Target mean nearest-neighbour distance in crystals that contain sulfur: candidate search

Which of 12 crystals that contain sulfur has a mean nearest-neighbour distance of 2.61 Å, within 0.01 Å? The mean nearest-neighbour distance is calculated with rVV10 in VASP for one candidate at a time. Known mean atomic mass for all candidates:

```
candidate          mean atomic mass (u)
ZrSn3S8 (P-3m1)                    58.7
VWTe2S2 (P3m1)                     92.4
CrCu2S4 (P-42m)                    43.9
WMo3Te4S4 (P3m1)                   92.5
Pt3SnSe4S4 (P2/m)                  95.7
VSnS4 (P-3m1)                      49.6
AlGaS2Br2 (Pmm2)                   53.4
Bi2Sb2S3 (R-3m)                   108.2
WS2 (P6_3/mmc)                     82.7
SnSeS (P3m1)                       76.6
InCuS (Pma2)                       70.1
ZrMoS4 (P-6m2)                     52.6
```

Among crystals that contain sulfur, a higher mean atomic mass mostly goes with a larger mean nearest-neighbour distance, according to earlier results. The search uses this. Starting with VSnS4, the calculation gives 2.51 Å. That is too low. Next comes a crystal with a higher mean atomic mass: ZrSn3S8, at 58.7 u. It gives 2.61 Å. This crystal matches the target of 2.61 Å. The search ends after two runs.